Calculations with r2SCAN+D3(BJ) in GPAW 26.7.0 seek the biaxial strain in the (001) plane at which the density of SiTe2 (Ibam) equals 4.61 g/cm³, within 0.01 g/cm³. Runs can be made at -1.5, -0.75, 0, +0.75 and +1.5 % only.

At 0 %, the first result is 4.57 g/cm³.

So far the value was too low. The search moved to −0.75 % because stretching a crystal usually lowers its density. This run gave 4.63 g/cm³.

The search found no setting within the tolerance. The target of 4.61 g/cm³ falls between the results for −0.75 % and 0 %. No setting lies between these two. The best result is that for −0.75 %, 4.63 g/cm³. A linear estimate puts the target at about −0.50 %.